**Searching films that contain hafnium for a given surface energy**

Among 11 films that contain hafnium, which one has a surface energy of 1.42 J/m², within 0.07 J/m²? I find out with r2SCAN+rVV10 calculations in the unnamed plane-wave code, one crystal at a time.

The table below lists the mean nearest-neighbour distance of each candidate, taken from earlier calculations.

```
candidate        crystal structure    film  mean nearest-neighbour distance (Å)
Hf2TiC3(110)                I4/mmm   9.1 Å                                 2.20
HfNi3(0001)                   R-3m  19.0 Å                                 2.51
HfTiO4(100)                   C2/m  10.3 Å                                 1.94
HfSnO4(010)                   Cmmm  13.8 Å                                 2.01
HfGeO4(101)                 I4_1/a   8.8 Å                                 1.81
Hf2Cd(001)                  I4/mmm   6.9 Å                                 3.07
HfTiSi2Ge2(110)               F222   4.3 Å                                 2.57
Hf2TaSi2(100)               P4/mbm  13.6 Å                                 2.57
HfNiGe(110)           half-Heusler   8.2 Å                                 2.44
ThHfSi2O8(100)               I-4m2   6.9 Å                                 1.73
ZrHfTiN3(010)                 Imm2   9.0 Å                                 2.14
```

For films that contain hafnium, a larger mean nearest-neighbour distance has mostly gone with a higher surface energy in earlier results, and this guides my choice.

Starting with ThHfSi2O8(100), I find 1.08 J/m².

This is too low, so I take a crystal with a larger mean nearest-neighbour distance next: HfTiO4(100), whose mean nearest-neighbour distance is 1.94 Å. It gives 1.27 J/m².

A straight line through the last two results puts the target at a mean nearest-neighbour distance of about 2.11 Å. Of the candidates left, ZrHfTiN3(010) comes nearest (2.14 Å), and it gives 1.86 J/m².

By a straight line through the two latest results, the target should lie at a mean nearest-neighbour distance near 1.99 Å. The remaining crystal closest to this is HfSnO4(010) (2.01 Å). Its result is 1.54 J/m².

After four runs, I have not found the crystal I am looking for. The results so far and the rule that guided the search put its mean nearest-neighbour distance between 1.94 Å and 2.01 Å, but none of the candidates I have not yet tried falls in that range. The closest result was for HfSnO4(010), at 1.54 J/m².